Searching crystals that contain oxygen for a target mean nearest-neighbour distance

Sought: a crystal among 17 crystals that contain oxygen with a mean nearest-neighbour distance of 1.785 Å, to within 0.020 Å. Calculations use PET-OMAD-S+D3(BJ) in UPET, one candidate after another.

The known mean atomic masses of the candidates are listed below.

```
candidate          mean atomic mass (u)
Ca2GeO4 (I4/mmm)                  30.97
Li2ScRhO4 (P-3m1)                 28.22
BaZr2PbO6 (Amm2)                  62.30
ZrSi2GeO8 (Pm)                    29.00
Ge3SnO8 (C2/m)                    38.72
HfO2 (Pca2_1)                     70.16
LuScV2O8 (I-4m2)                  37.48
Na3LiVInO6 (P1)                   28.14
BeO (P4_2/mnm)                    12.51
TiZnO3 (R-3)                      32.25
BaSrTi2O6 (Fm-3m)                 41.67
Ba2CaMoO6 (I4/m)                  50.67
Hf2GeSnO8 (Immm)                  56.36
Li4VInO6 (Cm)                     24.13
CO2 (P4_12_12)                    14.67
Mg3ZnO4 (Cmmm)                    25.29
Mg2SnO4 (spinel)                  33.05
```

Within crystals that contain oxygen, mean atomic mass and mean nearest-neighbour distance mostly rise together in earlier results, with a higher mean atomic mass giving a larger mean nearest-neighbour distance. This guides which candidate comes next. Mg2SnO4 comes first. Its mean nearest-neighbour distance is 1.994 Å. Since the value is too high, CO2 follows, with its lower mean atomic mass of 14.67 u. The result is 1.372 Å. Linear estimate from the last two results: a mean atomic mass of about 26.87 u. The closest remaining candidate is Na3LiVInO6, at 28.14 u, giving 1.908 Å. A linear estimate puts the target near a mean atomic mass of 25.05 u, so Mg3ZnO4, the nearest remaining at 25.29 u, comes next. The result is 2.088 Å. With Mg3ZnO4, the result moves away from the target despite its mean atomic mass. The rule of thumb is only a guide, and the search continues. Since the value is too high, Li4VInO6 follows, with its lower mean atomic mass of 24.13 u. The result is 1.795 Å. This crystal is the one that was looked for, so the search ends here.